Target: a volume per atom of 28.03 Å³ for Mg2CdSn5Se8 (Pm), within 0.05 Å³, set by biaxial strain in the (001) plane. Runs use rev-vdW-DF2 in VASP. Calculations are available only at 0, +0.8, +1.6 and +2.4 %.

At 0 %, the first result is 27.69 Å³. So far the value is too low, and stretching a crystal usually gives it more volume. This points to +0.8 %, which gives 28.01 Å³. The target 28.03 Å³ is met within the tolerance, which ends the search after two runs.